This record asks which of 9 crystals that contain potassium has a bulk modulus of 85.88 GPa, to within 3.00 GPa. The bulk modulus is calculated for one candidate at a time with PBEsol in Quantum ESPRESSO.

Values of formation energy from earlier calculations are listed for every candidate below.

```
candidate,structure,formation energy (eV/atom)
K2SrSb2O7,I4/mmm,-1.87
KNaSe,half-Heusler,-1.02
K2AlF5,P4/mmm,-3.26
RbKTe,half-Heusler,-0.98
CsK3Cl4,Pm-3m,-1.97
KLaTi2O6,P4/mmm,-3.17
CsKPdF6,F-43m,-2.12
KBa2BrO6,Fm-3m,-1.45
K4HBr3,Pm-3m,-1.42
```

Earlier work on crystals that contain potassium suggests that their formation energies and bulk moduli mostly move in opposite directions, a higher formation energy going with a lower bulk modulus. That guided the selection here.

K2SrSb2O7 is calculated first and gives 93.26 GPa. To bring the value down, a candidate with a higher formation energy is needed. KBa2BrO6, whose formation energy is -1.45 eV/atom, gives 86.77 GPa. That matches 85.88 GPa closely enough, so the search stops after two runs.